At which biaxial strain in the (001) plane does the density of BAs (zinc blende) come to 4.95 g/cm³, within 0.01 g/cm³? Calculations with PET-OMat-S, run in UPET 0.3.1, are used to settle this. No runs can be made between the listed settings, which are 0, +1, +2 and +3 %.

Starting at 0 %, the workflow obtains 5.09 g/cm³. The value obtained so far is too high. Because stretching a crystal usually lowers its density, the search moves to +2 %, which gives 4.95 g/cm³. This meets the target within the allowed tolerance, and the search ends with two runs in total.